The aim is to identify which of 11 crystals of four elements has a density of states at the Fermi level of 0.68 states/eV per atom, within 0.02 states/eV per atom. The density of states at the Fermi level is calculated for one candidate at a time with AM05 in VASP 6.6.1. These calculations start from structures relaxed with a different method, PBE. The mean atomic mass is known for all candidates, as shown in the table.

\begin{tabular}{lrr}
\hline
candidate & structure & mean atomic mass (u) \\
\hline
Ba2TiMnO6 & P4/mmm & 47.35 \\
Mn6InAuC2 & P4/mmm & 66.54 \\
Mn6GaAuC2 & P4/mmm & 62.03 \\
Ba2HfMnO6 & P4/mmm & 60.41 \\
GaInCo2Cu2 & P-6m2 & 71.58 \\
InTlCo2Cu2 & P-6m2 & 94.03 \\
Ba2ZrMnO6 & P4/mmm & 51.68 \\
YCd4PO4 & P4/mmm & 63.35 \\
AlInCo2Cu2 & P-6m2 & 64.46 \\
Mn6AlAuC2 & P4/mmm & 57.76 \\
Ba2MnSnO6 & P4/mmm & 54.43 \\
\hline
\end{tabular}

Among crystals of four elements, a higher mean atomic mass has mostly been found together with a higher density of states at the Fermi level in earlier results, and the search is guided accordingly. A first calculation for InTlCo2Cu2 gave a density of states at the Fermi level of 0.80 states/eV per atom. As the last result is too high, GaInCo2Cu2, with a lower mean atomic mass (71.58 u), was calculated next and gave 0.69 states/eV per atom. The target of 0.68 states/eV per atom is thereby met within the tolerance, and this crystal is identified as the one sought.